## Finding the pressure at which Ta3VO10 (Pm) reaches a set lattice parameter b

Target for Ta3VO10 (Pm): a lattice parameter b of 3.7603 Å, within 0.0060 Å. I vary the pressure and calculate each setting with PBEsol in Quantum ESPRESSO 7.5. Runs are possible at 0, 5, 10, 15 and 20 GPa only, so I have to work with those points.

First run at 0 GPa: 3.7900 Å. Pressure usually shortens the lattice parameters. With the current value too high, that points me to 10 GPa, and the run there gives 3.7290 Å.

From a straight line through the last two runs the target should lie at about 4.9 GPa. At 5 GPa, the closest I can use, I get 3.7579 Å. That is within the tolerance, so I stop here after three runs.